Question: at what biaxial strain in the (001) plane is the density of HgTe (zinc blende) equal to 7.96 g/cm³, within 0.01 g/cm³? Method: r2SCAN+SOC calculations with VASP 6.6.1. Only the settings -4.5, -3, -1.5 and 0 % are available for runs.

The search begins at 0 %, which gives 7.70 g/cm³. So far the result is too low. We know that stretching a crystal usually lowers its density, so we move to -1.5 % and get 7.78 g/cm³. A straight line through the last two runs reaches the target at about -4.9 %. The nearest available setting is -4.5 %, which gives 7.96 g/cm³. This meets the target within the tolerance, and the search ends.